**Finding the biaxial strain in its plane that gives CdBr2 (single layer) a chosen electron affinity**

For CdBr2 (single layer), an electron affinity of 3.979 eV is targeted, with a tolerance of 0.009 eV. The biaxial strain in its plane is varied, and each setting is calculated with HSE06 in Quantum ESPRESSO 7.5. Each crystal structure had first been relaxed using PBE. Runs could be carried out at -0.75, 0, +0.75 and +1.5 % and at no other setting.

The first run, at 0 %, gives 3.853 eV. Since the value is too low and one run gives no direction, the next run is at -0.75 %. It yields 3.792 eV. Following a straight line through the two latest results, the target should lie near +1.55 %. The run is made at +1.5 % and yields 3.979 eV. The result meets the target of 3.979 eV within the tolerance. No further run is needed, and the search ends after three runs.